The task is to find, among 15 crystals of space group P4/nmm, a crystal with a volume per atom of 31.0 Å³. The tolerance is 0.7 Å³. The calculations use PBE in VASP 6.6.1, one candidate at a time.

Before the search, the mean atomic mass is known for all candidates. Here are the values.

```
candidate  mean atomic mass (u)
WMo2                      125.2
Sn2Sb                     119.7
SnBi4Te                   180.4
Zr2B                       64.4
ReSbN                     107.3
LaAgS2                     77.7
Cu2Re                     104.4
AuCF                       76.0
LaCuSb2                   111.5
LiHgS                      79.9
Ta2F                      127.0
Ni2F                       45.5
CeTe2                     131.8
Sc2Ga5As                   64.2
WS                        108.0
```

Earlier results for crystals of space group P4/nmm show a pattern. Those with a higher mean atomic mass mostly have a larger volume per atom. This guides our choice among them.

1. First, ReSbN is calculated. Its volume per atom is 16.9 Å³.
2. This is below the target. A higher mean atomic mass should help. SnBi4Te has a mean atomic mass of 180.4 u, and its result is 34.8 Å³.
3. This is above the target. A lower mean atomic mass should help. CeTe2 has a mean atomic mass of 131.8 u, and its result is 31.1 Å³.

The value meets the target of 31.0 Å³. The search ends with this crystal.